Finding the pressure at which Al6Co2Pt (P4/mmm) reaches a set density

Using SevenNet-l3i5 in SevenNet, runs at several settings of pressure are made until the density of Al6Co2Pt (P4/mmm) lies within 0.01 g/cm³ of 5.65 g/cm³. The setting must be one of 0, 2, 4, 6 and 8 GPa, as no other runs are possible.

A first calculation at 0 GPa yields 5.57 g/cm³. So far the result is too low, and pressure raises the density. This points to 4 GPa as the next setting. It gives 5.73 g/cm³. From the last two runs, a linear estimate gives about 2.0 GPa. Of the settings available, 2 GPa is nearest: 5.65 g/cm³. Since this lies within the tolerance of the target value, no further runs are needed.